Finding the share of Na replaced by Li that gives NaYS2 (R-3m) the wanted entropy at 298 K

Goal: find the share of Na replaced by Li that brings the entropy at 298 K of NaYS2 (R-3m) to 30.20 J/(K·mol of atoms), give or take 0.07 J/(K·mol of atoms). Method: PBEsol, code: VASP. Runs are possible only at 0, 33.3, 66.7 and 100 %.

Starting point: 0 %, which gives 30.43 J/(K·mol of atoms).

Because the first run already used an extreme setting and its value was too high, the search can only move in one direction. We tried 33.3 % next, which gives 30.25 J/(K·mol of atoms). This is close enough to the target of 30.20 J/(K·mol of atoms), and the search stops after two runs.